The question was which share of Ti replaced by Zr brings the lattice parameter a of TiSe2 (CdI2 type) to 3.65 Å, give or take 0.01 Å. I answered it with r2SCAN+D3(BJ) runs in VASP. The calculations can only be done at 0, 25, 50, 75 and 100 %, so those are the values to pick from.

The first run, at 0 %, gave 3.53 Å.

The value from the first run was too low, and that run already used an extreme setting. So the search can only go one way. 25 % comes next and gives 3.60 Å.

A straight line through the two latest results hits the target near 43 %. The nearest setting is 50 %, and there the result was 3.67 Å.

Neither 25 % nor 50 % is within the tolerance, though 3.65 Å lies between their results. They are neighbours, so nothing is left to try. The nearer one is 50 %, at 3.67 Å. A linear estimate gives about 43 %.